We search 9 crystals of 5 elements for one whose effective hole mass equals 0.376 mₑ within 0.040 mₑ. Each candidate in turn gets a calculation with r2SCAN in the unnamed plane-wave code. Before these calculations, the crystal structures were relaxed with PBEsol. Earlier calculations provide the following values of the band gap for the candidates.

```
candidate       structure  band gap (eV)
Cs4ZrHfIBr11           Cm            2.8
AlGa4InAs2P4           Cm            1.7
Li4Cd2GeSnS8           Pm            2.6
Al3Ga5InSb3As6       P31m            0.5
Ag2As2TeSe2S3          Cm            0.4
Mg3SiGe2P3N3         P31m            1.8
MgCdGeSnO6             R3            2.2
Zn2CdHgTe2Se2          Pc            0.7
Al5In2Sb4AsP2          Cm            0.9
```

To choose among the candidates, the search uses what earlier results show for crystals of 5 elements, namely that a larger band gap mostly comes with a larger effective hole mass.

We begin with Al3Ga5InSb3As6 and obtain 0.134 mₑ. This is too low, so the next candidate has a larger band gap: Al5In2Sb4AsP2, with 0.9 eV. It gives 0.289 mₑ. The result lies below the target. We therefore turn to AlGa4InAs2P4, whose band gap of 1.7 eV is larger, and obtain 0.243 mₑ. Here the rule of thumb fails: AlGa4InAs2P4 moves away from the target, which shows that the band gap is only part of the picture. A larger band gap should raise the value, so we try Mg3SiGe2P3N3 (1.8 eV) and find 0.375 mₑ. That matches the target of 0.376 mₑ, and the search stops after four runs.